At what pressure does LaAl2 (cubic Laves) have a density of 5.08 g/cm³, within 0.02 g/cm³? Calculations with PBEsol in VASP answer this. The data cover the settings 0, 1.5, 3, 4.5 and 6 GPa and no others.

The first run, at 0 GPa, gives 4.89 g/cm³. Given that pressure raises the density, and that the present result is too low, the search continues with 3 GPa. The value there is 5.08 g/cm³. That result meets the target of 5.08 g/cm³ within the tolerance, so no further runs are needed.